### Tuning the density of PbS (rock salt) by varying the biaxial strain in the (001) plane

For PbS (rock salt), a density of 7.26 g/cm³ is wanted, with a tolerance of 0.01 g/cm³. The biaxial strain in the (001) plane is changed from run to run, and the density is calculated each time with PBE in GPAW. It should be kept in mind that runs are possible at 0, +0.75, +1.5 and +2.25 % and at no other settings.

First, the calculation is run at 0 %, giving 7.36 g/cm³. So far the result is too high. It is known that stretching a crystal usually lowers its density. Accordingly, +0.75 % is tried next, and 7.26 g/cm³ is obtained. The result is close enough to the target, 7.26 g/cm³, and no further runs are needed. In total, two runs were made.